The task is to find, among 11 crystals that contain titanium, a crystal with a maximum zone-centre phonon frequency without LO shift of 544 cm⁻¹, give or take 10 cm⁻¹. Calculations with PET-OMat-S, carried out in UPET 0.3.1, are made for one candidate after another. From earlier calculations, we know the mean nearest-neighbour distance of each candidate. The values are collected in the table below.

| candidate | structure | mean nearest-neighbour distance (Å) |
|---|---|---|
| Ti2NiWSi4 | Pm | 2.4186 |
| Li2TiNiS4 | P2/m | 2.3740 |
| Ti2TaAl8W | Imm2 | 2.7034 |
| Ti3Co8W | R3m | 2.4684 |
| TiMo | CsCl type | 2.7369 |
| TiVNiGe | Pmn2_1 | 2.5242 |
| Ti2NiIrGe2 | Pmn2_1 | 2.5039 |
| TiAlCoNi | Pmmm | 2.5177 |
| TiTaN | P3m1 | 2.1338 |
| Ti4ZnSnC2 | P-6m2 | 2.3247 |
| LaTiAl4 | P6/mmm | 2.7651 |

Since earlier results for crystals that contain titanium show that a larger mean nearest-neighbour distance mostly goes with a lower maximum zone-centre phonon frequency without LO shift, the mean nearest-neighbour distance of each candidate serves as a guide in choosing which one to try.

The first candidate is Li2TiNiS4, and its maximum zone-centre phonon frequency without LO shift comes out as 419 cm⁻¹. Since the value lies below the target, we turn to a crystal with a smaller mean nearest-neighbour distance, namely TiTaN with 2.1338 Å, and obtain 546 cm⁻¹. This crystal is therefore the one the search was looking for.